The question is at which pressure the density of BiPO4 (Cmcm) reaches 7.009 g/cm³, within 0.030 g/cm³. Calculations with PET-OMAD-S in UPET 0.3.1 answer it. Values can be obtained at 0, 3, 6 and 12 GPa, but not in between.

At 0 GPa, the first run gives 6.303 g/cm³. The result so far is too low. Since pressure raises the density, the next setting is 3 GPa. It gives 6.519 g/cm³. A linear estimate from the last two runs puts the target near 9.8 GPa. The closest available setting is 12 GPa, which gives 7.000 g/cm³. This meets the target of 7.009 g/cm³ within the tolerance. The search is complete.

The following table gives every run in this section, in the order in which it was carried out.

```json
[
  {"pressure (GPa)": 0, "density (g/cm³)": 6.303},
  {"pressure (GPa)": 3, "density (g/cm³)": 6.519},
  {"pressure (GPa)": 12, "density (g/cm³)": 7.000}
]
```